At what biaxial strain in the plane normal to [001] does MgI2 (CdI2 type) attain a pressure of −0.39 GPa, to within 0.08 GPa? Calculations with PBEsol in the unnamed code are used to answer this. Within this study, a crystal can be evaluated at -3, -2, -1, -0.5, +1, +1.5, +2, +2.5 and +3 % only.

At −1 %, the initial calculation yields 0.44 GPa. The result up to this point is too high. Given that stretching a crystal lowers the pressure in it, the setting −0.5 % is examined next. It gives 0.22 GPa. Drawing a straight line through the two most recent points, one expects the target at roughly +0.89 %. The run at +1 %, the nearest available setting, gives −0.40 GPa. This is within the tolerance around the target, and no further runs are needed. The search required three runs in total.